# Finding the isotropic strain that gives Ti (P6/mmm) the wanted pressure

We look for the isotropic strain that gives Ti (P6/mmm) a pressure of -10.0 GPa, within 0.6 GPa. Each run is a PBE calculation in the unnamed plane-wave code. Only the settings -0.45, +1.14, +2.3 and +3.83 % can be used for the runs.

The search starts at +1.14 %, with a result of -3.6 GPa. With +3.83 % we get -10.2 GPa. We chose this setting because the last value was too high and compressing the lattice raises the pressure.

The run at +3.83 % gives -10.2 GPa. This is within the tolerance, so the search ends after two runs. Between the runs, interpolation gives exactly -10.0 GPa at about +3.75 %.